# Target in-plane stress of Ge (diamond): scan in biaxial strain in the (111) plane

Target: in-plane stress of Ge (diamond) equal to 2.11 GPa (tolerance 0.20 GPa). Varied: biaxial strain in the (111) plane. Method: PBE, ABINIT 10.8.3. No runs are provided outside the set -1.6, -0.8, +0.8 and +1.6 %.

At -1.6 %, the first calculation yields -2.52 GPa.

The current value is too low. Since more stretching needs more tensile stress, the next setting is +0.8 %, which gives 1.00 GPa.

A linear estimate based on the last two runs gives +1.56 %. The closest available setting is +1.6 %. It yields 2.07 GPa.

The result matches 2.11 GPa within the tolerance. The search ends after three runs.